The aim is to find the biaxial strain in the (001) plane at which the in-plane stress of Cu4AgAs3S4 (Pm) reaches −1.4 GPa, within 0.1 GPa. Calculations with PET-MAD-S 1.6 in UPET answer this. Each calculation must use one of the settings -1.5, -0.75, +0.75 and +1.5 %. Settings outside this list are not available.

At +1.5 %, the result is 1.4 GPa. The last result was too high. The correction follows from the fact that more stretching needs more tensile stress. The next run was made at −0.75 %. This gave −0.7 GPa. Drawing a straight line through the last two points places the target near −1.50 %. At −1.5 %, the nearest setting, the result is −1.4 GPa. This value is within the tolerance. The search ends after three runs.

The table below lists every run described above, in the order in which it was made.

```
strain (%)  in-plane stress (GPa)
1.5                           1.4
−0.75                        −0.7
−1.5                         −1.4
```